The task was to find the biaxial strain in the (001) plane that brought the density of Si4SnC (Imm2) to 3.72 g/cm³, within 0.01 g/cm³. Calculations were done with PET-OMAD-S in UPET 0.3.1. Only the settings -3.6, -2.4, -1.2 and 0 % were accessible to the calculations.

At 0 %, the first result was 3.67 g/cm³.

So far the value had been too low. As stretching a crystal usually lowers its density, the search continued at −1.2 %, where the result was 3.71 g/cm³. The value was within the tolerance, which ended the search.